# Search among crystals of space group Cmcm for a target density

Which of 11 crystals of space group Cmcm has a density of 8.4 g/cm³, within 0.3 g/cm³? I calculated the density with PBEsol in the unnamed code, one candidate at a time. The known mean atomic mass of the candidates is as follows.

\begin{tabular}{lr}
\hline
candidate & mean atomic mass (u) \\
\hline
AlWB & 74 \\
MgSi & 26 \\
TlPO4 & 50 \\
PbS & 120 \\
Cr & 52 \\
ZrSi2 & 49 \\
TiSi2 & 35 \\
Co & 59 \\
Cr3C2 & 36 \\
K & 39 \\
Si & 28 \\
\hline
\end{tabular}

For crystals of space group Cmcm, earlier results indicate that a higher mean atomic mass mostly goes with a higher density, and I chose the candidates with this in mind. A first run for ZrSi2 gives 5.0 g/cm³. The result lies below the target, so the next candidate was AlWB, with a higher mean atomic mass of 74 u. Its result is 10.7 g/cm³. A straight line through the last two results puts the target at a mean atomic mass of about 64 u. Of the remaining candidates, Co comes nearest, at 59 u. It gives 9.4 g/cm³. The linear estimate from the last two results is a mean atomic mass of about 47 u. Among the remaining crystals, TlPO4 with 50 u is nearest, and its result is 6.3 g/cm³. A straight line through the last two results puts the target at a mean atomic mass of about 56 u. Of the remaining candidates, Cr comes closest (52 u), and it gives 7.6 g/cm³. I made five runs in total and did not find the crystal I was looking for. By the rule behind the search and the values obtained, its mean atomic mass should lie between 52 u and 59 u. None of the candidates left untried falls in that window. The nearest value came from Cr, with 7.6 g/cm³.